## Identifying a crystal with the required minimum direct gap among crystals that contain calcium

Calculations with LDA in SIESTA 5.4.2 are carried out on 10 crystals that contain calcium, one at a time, to find one with a minimum direct gap of 4.720 eV, within 0.200 eV. Prior to these calculations, all structures were relaxed with PBEsol. The known values of mean atomic mass for the candidates are given below.

| candidate | structure | mean atomic mass (u) |
|---|---|---|
| Ca2MgSb2H4O10 | P-1 | 26.95 |
| Ca2MgAs2H4O10 | P-1 | 22.02 |
| Ca5As3H | P6_3/mcm | 47.35 |
| CaLiAlF6 | P-31c | 20.89 |
| Ca3BN3 | P4/mmm | 24.72 |
| CaLi2SiO4 | I-42m | 18.25 |
| SrCaTi2O6 | I-42m | 31.94 |
| BaCaTi2O6 | Imm2 | 36.91 |
| CaHfMoO6 | P312 | 45.61 |
| SrCaZr2O6 | I-42m | 40.61 |

For crystals that contain calcium, previous results indicate that the minimum direct gap is mostly smaller where the mean atomic mass is higher. The next candidate is chosen on this basis. The first calculation is carried out for Ca5As3H and yields a minimum direct gap of 0.368 eV. This is too low, so a crystal with a lower mean atomic mass is chosen next: Ca3BN3, with a mean atomic mass of 24.72 u. It gives 0.520 eV. The value lies below the target. The search therefore moves to CaLiAlF6, whose mean atomic mass of 20.89 u is lower, and obtains 7.571 eV. A linear estimate from the two most recent results puts the target near a mean atomic mass of 22.44 u. The nearest remaining candidate is Ca2MgAs2H4O10 (22.02 u), which yields 3.896 eV. No candidate remains to be evaluated within the expected interval. The results obtained and the selection rule place the mean atomic mass of the wanted crystal between 20.89 u and 22.02 u, and no untried candidate lies there. The nearest value found was 3.896 eV, for Ca2MgAs2H4O10.